The problem is to find the biaxial strain in the (0001) plane at which the volume per atom of ZrAs (P6_3/mmc) reaches 20.083 Å³, within 0.030 Å³. Calculations with PBEsol in the unnamed plane-wave code are used to answer it. Calculations are available only at the following settings: -1, 0, +1 and +2 %.

Starting at -1 %, we obtain 19.646 Å³.

Because stretching a crystal usually gives it more volume, a result that is too low tells us on which side of the current setting to look. The next run uses +1 % and yields 20.069 Å³.

This agrees with the target within the tolerance, and the search concludes.